Target density of Zr (hcp) and the corresponding biaxial strain in the (0001) plane

The question is at which biaxial strain in the (0001) plane the density of Zr (hcp) comes to 6.74 g/cm³, within 0.02 g/cm³. It was answered by calculations with PET-MAD-S 1.6 using UPET 0.3.1. No settings other than -3.6, -2.4, -1.2 and 0 % can be used in the calculations.

A first run was made at -1.2 % and gave 6.53 g/cm³. Because stretching a crystal usually lowers its density, a value that is too low indicates on which side the next setting should lie. Accordingly, -3.6 % was tried, with a result of 6.73 g/cm³. The target of 6.74 g/cm³ was thus met within the tolerance, and no further runs were made.